You wanted to know at which biaxial strain in its plane MoO3 (single layer) has an ionisation energy of 9.11 eV, to within 0.01 eV. I ran rSCAN in VASP at several settings to find out. These calculations start from structures that had already been relaxed with PBEsol. Runs are possible at 0, +0.75, +1.5 and +3 % and at no setting in between.

First I tried 0 % and got 8.93 eV.

Because the starting run was at the edge of the settings and fell short, the candidates narrowed to one side. Running +1.5 % gave 9.02 eV.

Drawing a straight line through the last two results puts the target near +3.00 %, so I went to the closest setting, +3 %, and got 9.11 eV.

With that, the target of 9.11 eV is met within the tolerance, and the search is done.